**Finding a crystal with a set band gap among crystals of space group R3m**

The search covers 14 crystals of space group R3m, looking for a band gap of 0.79 eV within 0.06 eV. I calculated the band gap for one candidate at a time, with LDA in GPAW.

Earlier calculations give the formation energy for every candidate, listed here:

| candidate | formation energy (eV/atom) |
|---|---|
| AlAgSeS | -0.573 |
| GeSnTe2 | -0.177 |
| WSeS | -0.823 |
| MgZnSe2 | -0.934 |
| MoTeS | -0.661 |
| Pt4Si3Ge | -0.514 |
| MgCdSe2 | -0.889 |
| Hf2AgIrSn2 | -0.541 |
| GaBP2 | -0.137 |
| GaAlN2 | -1.183 |
| BiSbSe3 | -0.306 |
| HfTaSiC | -0.608 |
| InBP2 | 0.123 |
| MgHgSe2 | -0.719 |

The choice is guided by earlier results for crystals of space group R3m: in those, a higher formation energy mostly came with a smaller band gap.

I started with MgCdSe2, which gives 1.22 eV.

Too high, so the next choice is a crystal whose formation energy is higher. That is MgHgSe2, at -0.719 eV/atom, and it comes out at 0.24 eV.

A straight line through the last two results puts the target at a formation energy of about -0.814 eV/atom. Of the crystals left, WSeS comes nearest (-0.823 eV/atom), and it gives 0.78 eV.

That is close enough to 0.79 eV, so the search stops with this crystal.